Picking one of the films that contain oxygen to match an ionisation energy

Among 8 films that contain oxygen, I searched for an ionisation energy of 6.0 eV within 0.1 eV, running r2SCAN in the unnamed plane-wave code for one candidate at a time. All calculations use structures relaxed previously with PBEsol. The table lists the band gap for each candidate, from previous calculations.

| candidate | crystal structure | film | band gap (eV) |
|---|---|---|---|
| In2Ag3BiO6(010) | C2/m | 5.1 Å | 1.40 |
| ScGaO3(11-20) | R3c | 5.2 Å | 3.50 |
| In2AgAuO4(11-20) | P-6m2 | 6.6 Å | 0.16 |
| AlGa2InO6(100) | – | 13 Å, Al at the surface | 2.65 |
| MgO(10-10) | – | 12 Å, Mg at the surface | 3.72 |
| RuWO4(100) | P-42_1m | 9.5 Å | 0.22 |
| TiVO4(100) | P-42_1m | 9.1 Å | 0.32 |
| Ca4Bi2O(100) | I4/mmm | 4.7 Å | 0.82 |

Earlier results for films that contain oxygen show that those with a larger band gap mostly have a higher ionisation energy. That guides the choice here.

First candidate: In2AgAuO4(11-20), with an ionisation energy of 4.7 eV. Too low, so next a crystal with a larger band gap: In2Ag3BiO6(010) (1.40 eV), which gives 4.9 eV. That is below target. Next is AlGa2InO6(100), with a larger band gap of 2.65 eV. Result: 6.9 eV. Result after three runs: no hit. Based on the values so far and the search rule, the crystal being sought should have a band gap between 1.40 eV and 2.65 eV, but none of the untried candidates falls in that range. Closest was AlGa2InO6(100) at 6.9 eV.